Goal: find the thickness of a film with (110) faces that gives Cs2PtBr6 (Fm-3m) a band gap of 1.287 eV, to within 0.009 eV. Each run is a PBEsol calculation in VASP 6.6.1. The available settings are 3.8, 7.5, 11.3 and 15 Å. No other settings can be run.

We start at 3.8 Å. The result is 1.869 eV. After a first run at the end of the range that came out too high, only one direction is left. 7.5 Å gives 1.628 eV. That is closer, but not there yet. Going further, to 11.3 Å, gives 1.315 eV. The value moved toward the target but stopped short. At 15 Å, further on, it is 1.293 eV. This is within the tolerance, so the search ends.